Calculations with PBEsol in GPAW 26.7.0 are used to find the thickness of a hydrogen-capped film with (110) faces at which the minimum direct gap of SnC (zinc blende) comes to 3.47 eV, to within 0.08 eV. Calculations are available only at 3.6, 5.3, 7.1 and 8.9 Å.

The search begins at 5.3 Å, where the result is 2.61 eV.

This is below the target. As a single run does not show which direction to take, a second run is made at 3.6 Å. It gives 3.47 eV. This is within the tolerance of the target, and the search ends here.